Which pressure gives Sr2MoO4 (I4/mmm) a lattice parameter c of 12.792 Å, within 0.009 Å? This is determined with PET-OMAD-S in UPET. No settings other than 0, 2, 4 and 6 GPa are available for runs.

First run at 2 GPa: 12.720 Å. So far the result is too low, and because pressure usually shortens the lattice parameters, the search moves to 0 GPa: 12.786 Å. This is within the tolerance. The search is complete after two runs.